I sought the biaxial strain in the (001) plane at which the volume per atom of Ni3PtSi4 (Pm) comes to 12.87 Å³ with a tolerance of 0.01 Å³, running PET-MAD-S 1.6 calculations in UPET at several settings. The available data are limited to the settings 0, +0.5, +1 and +1.5 %.

A first calculation at 0 % yields 12.75 Å³.
The value so far is too low. Since stretching a crystal usually gives it more volume, I move to +0.5 %, which gives 12.81 Å³.
The straight line through the previous two results meets the target near +1.00 %. I chose +1 % as the closest setting and obtained 12.87 Å³.
That is close enough to 12.87 Å³, and the search is complete.